**A search of crystals of space group Pm for a target mean nearest-neighbour distance**

We wish to identify which of 12 crystals of space group Pm comes within 0.030 Å of a mean nearest-neighbour distance of 2.226 Å. Each candidate is calculated separately in CP2K 2026.2 with LDA.

The following table lists the known mean atomic mass of each crystal.

```
candidate      mean atomic mass (u)
CoNi3Si3Ge                     49.0
Si5Ge3C4                       33.9
Sc2GaBN4                       28.3
Ge6Te2Se3S                     80.0
Al2GaInSb4                     90.7
Al3GaSb2As2                    68.0
Zn2CdHgS4                      71.5
Cd4Te2SeS                     102.0
AlGa2InSb2As2                  84.3
Si3Sn2C3                       44.7
ZnCd2HgTe4                    125.1
ZnHg3Te2Se2                   135.0
```

For crystals of space group Pm, earlier results suggest a simple rule: where the mean atomic mass is higher, the mean nearest-neighbour distance is mostly larger as well. We let this rule guide the search. For the first run we choose Si3Sn2C3, and obtain 1.912 Å. Since the value is too low, the next candidate should have a higher mean atomic mass. We take Ge6Te2Se3S (80.0 u) and find 2.658 Å. If we draw a straight line through the last two results, we expect the target near a mean atomic mass of 59.6 u. The closest remaining crystal is Al3GaSb2As2 (68.0 u), which yields 2.491 Å. The last two results define a straight line, which reaches the target at a mean atomic mass of approximately 49.0 u. The remaining candidate nearest to this is CoNi3Si3Ge, with 49.0 u, and it gives 2.246 Å. This is the crystal we were looking for, and the search ends here after four runs.